The aim is to find the biaxial strain in the (001) plane for which SnSiO4 (P2_1/c) has a band gap of 1.83 eV, to within 0.02 eV. Calculations with revPBE+D3, carried out in GPAW, serve this purpose. Prior to these calculations, the structures were relaxed with r2SCAN. Calculations can be performed only at the following settings: -2.4, -1.2, 0, +1.2 and +2.4 %.

At -2.4 %, the first run produces a value of 2.32 eV.

Because the initial run employed an extreme setting and its result exceeded the target, the search can continue in one direction only. The setting 0 % is taken next and yields 2.03 eV.

A straight line through the last two runs reaches the target at about +1.7 %. The nearest available setting is +1.2 %, which gives 1.90 eV.

A straight line fitted to the last two values meets the target at approximately +1.8 %. The run at +2.4 %, the setting closest to this estimate, returns 1.78 eV.

No available setting reproduces the target of 1.83 eV within the tolerance. It lies between the results for the neighbouring settings +1.2 % and +2.4 %, of which +2.4 % comes closer, giving 1.78 eV. A straight line through the two results reaches the target at approximately +1.9 %.